The task is to find which of 10 films with (11-20) faces has an electron affinity of 3.608 eV, to within 0.060 eV. The electron affinity is calculated for one candidate at a time with HSE06@PBE in GPAW. The geometries used here are those obtained from an earlier relaxation with PBEsol. The band gap of each candidate is known from earlier calculations and is listed below.

| candidate | crystal structure | film | band gap (eV) |
|---|---|---|---|
| BN(11-20) | wurtzite | 10.2 Å | 5.5 |
| SiGe2(11-20) | P3m1 | 5.9 Å, H-capped | 2.1 |
| Sn2PbTe2Se(11-20) | P3m1 | 8.8 Å | 1.0 |
| Li3AgPCl(11-20) | R3m | 10.6 Å | 2.3 |
| Al2GaAs2P(11-20) | P3m1 | 7.9 Å | 1.8 |
| GaInP2(11-20) | R3m | 8.0 Å | 2.0 |
| GaIn2P3(11-20) | P3m1 | 6.1 Å | 1.2 |
| AlInP2(11-20) | P3m1 | 6.0 Å | 1.8 |
| Al2CS(11-20) | P3m1 | 6.9 Å | 2.4 |
| Si2Sn(11-20) | P3m1 | 8.2 Å, H-capped | 1.8 |

Among films with (11-20) faces, a larger band gap has generally gone with a smaller electron affinity in earlier results, and the search is steered accordingly.

GaIn2P3(11-20) was calculated first and gives 4.519 eV.

Being too high, this points towards a larger band gap. The candidate Li3AgPCl(11-20), with a band gap of 2.3 eV, gives 2.653 eV.

The value falls short of the target. We therefore moved to Al2GaAs2P(11-20), whose band gap is smaller at 1.8 eV, and obtained 3.963 eV.

Since the value is too high, the search moves to a larger band gap and takes SiGe2(11-20) (2.1 eV), which yields 2.915 eV.

Next comes GaInP2(11-20), chosen for its smaller band gap of 2.0 eV because the last result was too low, and it yields 3.735 eV.

Outcome: no match found. The guiding rule, taken together with the results so far, places the band gap of the required crystal between 2.0 eV and 2.1 eV. No untried candidate lies in that interval. Closest result recorded: GaInP2(11-20), with 3.735 eV.